For KNbO3 (R3m), I searched for the pressure that brings the lattice parameter c to 6.879 Å ± 0.005 Å. All runs used PBEsol in VASP 6.6.1. Calculations can be carried out at 0, 2, 4 and 6 GPa and at no other setting.

The first run, at 6 GPa, gave 6.852 Å. The last value was too low. Because pressure usually shortens the lattice parameters, I chose 2 GPa for the next run, and it gave 6.911 Å. From a straight line through the last two runs I expected the target near 4.2 GPa. The run at 4 GPa, the nearest setting, gave 6.880 Å. The result lies within the tolerance of the target, so no further runs are needed.